14 crystals that contain magnesium are candidates. Goal: minimum direct gap 1.695 eV within 0.100 eV. The minimum direct gap of each is computed in turn with PBE in VASP 6.6.1.

Formation energy from earlier calculations, by candidate:

\begin{tabular}{lrr}
\hline
candidate & structure & formation energy (eV/atom) \\
\hline
Mg3BeO4 & Cm & -2.58 \\
SrMgTeO & Cmcm & -1.87 \\
Mg2ZnCdO4 & R3m & -1.91 \\
MgZn5Se6 & Cm & -0.79 \\
Mg2SO4 & P2/c & -1.52 \\
MgHfCu2Te4 & I-4 & -0.41 \\
Mg4Ta2O9 & P-3c1 & -2.85 \\
BaMgZrHfO6 & Pmmm & -2.95 \\
Mg2TeS & Cm & -1.10 \\
SrMgTe4 & P2\_1/c & -0.80 \\
Mg2ZnO3 & P-3m1 & -2.25 \\
Mg2Zn2SeS3 & Pm & -1.04 \\
Mg2PI & P3m1 & -0.82 \\
Mg2PCl & R3m & -0.86 \\
\hline
\end{tabular}

Among crystals that contain magnesium, a higher formation energy mostly goes with a smaller minimum direct gap, according to earlier results. The search uses this.

First candidate: Mg2SO4. Its minimum direct gap is 1.577 eV. Below target. SrMgTeO, whose formation energy is lower at -1.87 eV/atom, gives 1.677 eV. This crystal satisfies the search for 1.695 eV. Total: two runs.